The question here is at which share of In replaced by Al the lattice parameter b of Ga2In4TeSe5 (single layer) reaches 10.71 Å, within 0.02 Å. We answer it with PET-OMat-S calculations in UPET. The calculations are restricted to the following settings: 0, 12.5, 62.5, 75 and 100 %.

We begin at 12.5 %, which yields 10.66 Å.

Because the value lies below the target and the direction is not yet known, we add a run at 75 %. It yields 10.33 Å.

A straight line through the last two runs reaches the target at about 3 %. The nearest available setting is 0 %, which gives 10.72 Å.

This lies within the tolerance, which completes the search.

All runs discussed so far are summarized in the following table, listed in the sequence in which they were carried out.

\begin{tabular}{lr}
\hline
share replaced (\%) & b (Å) \\
\hline
12.5 & 10.66 \\
75 & 10.33 \\
0 & 10.72 \\
\hline
\end{tabular}